The density of LiGaO2 (P4/mmm) as a function of strain along [100] under uniaxial stress, and where it meets the target

We want to find the strain along [100] under uniaxial stress at which LiGaO2 (P4/mmm) has a density of 5.28 g/cm³, within 0.01 g/cm³. The runs are done with PBE, using CP2K. We should keep in mind that runs can only be made at the following settings: -3.6, -2.4, -1.2 and 0 %.

The first calculation is done at -2.4 %. It gives 5.23 g/cm³. The value so far is too low. Since stretching a crystal usually lowers its density, the next setting should lie on the side this indicates, and so we take -3.6 %, which gives 5.28 g/cm³. The result is close enough to the target of 5.28 g/cm³, and no further runs are needed.